Which strain along [100] under uniaxial stress brings the density of FeAs2 (Pnnm) to 7.491 g/cm³, give or take 0.010 g/cm³? The answer comes from PET-MAD-S 1.6 calculations in UPET. The data set covers -3, -1.5, 0, +1.5 and +3 % and no intermediate settings.

First, at −1.5 %: 7.661 g/cm³. The value so far is too high. Since stretching a crystal usually lowers its density, the next run uses +1.5 %, which gives 7.543 g/cm³. The last two runs, joined by a straight line, point to about +2.8 %. The nearest setting available is +3 %, and it gives 7.487 g/cm³. Since this lies within the tolerance of the target, no further runs are needed.

All runs from the description above are collected here in the order of execution.

\begin{tabular}{lr}
\hline
strain (\%) & density (g/cm³) \\
\hline
-1.5 & 7.661 \\
1.5 & 7.543 \\
3 & 7.487 \\
\hline
\end{tabular}